## Finding the biaxial strain in the (11-20) plane that sets the band gap of K3I2Cl (P-3m1)

The band gap of K3I2Cl (P-3m1) should come to 3.804 eV, give or take 0.007 eV. We vary the biaxial strain in the (11-20) plane and compute the band gap with WC in FLEUR. All crystal structures had been relaxed with r2SCAN before these calculations. Calculations exist for -2.4, -1.2, 0, +1.2 and +2.4 % and for no other settings.

The first run, at 0 %, gives 3.787 eV. The result is below the target. A single run cannot tell the direction, so the next one is at +2.4 %. It gives 3.651 eV. Going this way does not help. At −1.2 %, on the other side, the result is 3.807 eV. This lies within the tolerance of the target. The search took three runs. Exactly 3.804 eV would need about −1.02 %, by interpolation between runs.